### A target volume per atom for Ti2TaPd3Ge3 (Amm2) and the biaxial strain in the (100) plane that yields it

This search concerns Ti2TaPd3Ge3 (Amm2). We want its volume per atom to come to 16.07 Å³, within 0.01 Å³, by choosing the biaxial strain in the (100) plane. Each setting is calculated with PET-OMat-S in UPET. Only a fixed set of settings is available. These are -1.5, 0, +1.5 and +3 %.

At 0 %, the first run gives 15.94 Å³.

The last result was too low. The next step follows from the fact that stretching a crystal usually gives it more volume. We therefore try +3 %. The run gives 16.15 Å³.

A straight line through the last two runs reaches the target at about +1.9 %. The nearest available setting is +1.5 %. It gives 16.07 Å³.

The tolerance is met. The search took three runs in total.